This exercise finds the biaxial strain in the (001) plane giving Ba2Bi2O5 (P2_1/c) a volume per atom of 20.03 Å³, within 0.06 Å³. All runs are PBE calculations in VASP 6.6.1. Only the settings -2.4, -1.2, 0, +1.2 and +2.4 % are available for runs.

At 0 %, the first calculation yields 19.73 Å³.

It is known that stretching a crystal usually gives it more volume. The value so far is too low, so the next run uses +2.4 %, with a result of 20.29 Å³.

From the last two runs, a linear estimate gives roughly +1.3 %. The nearest setting is +1.2 %, with a result of 20.01 Å³.

The result lies within the tolerance, and the target of 20.03 Å³ is met after three runs.